At which pressure does the lattice parameter a of MnNiSb (half-Heusler) reach 5.69 Å, within 0.01 Å? Calculations with PBEsol in VASP can answer this. Runs were possible at a fixed set of settings only. These were 0, 5, 10, 15 and 20 GPa.

A first calculation at 0 GPa gives 5.82 Å. The search tries 5 GPa next and gets 5.75 Å. The reason for this choice is simple. The value was too high, and pressure usually shortens the lattice parameters. A straight line through the last two runs hits the target at about 9.3 GPa. The nearest available setting is 10 GPa. It gives 5.69 Å. The target is reached at 10 GPa, where the result is 5.69 Å.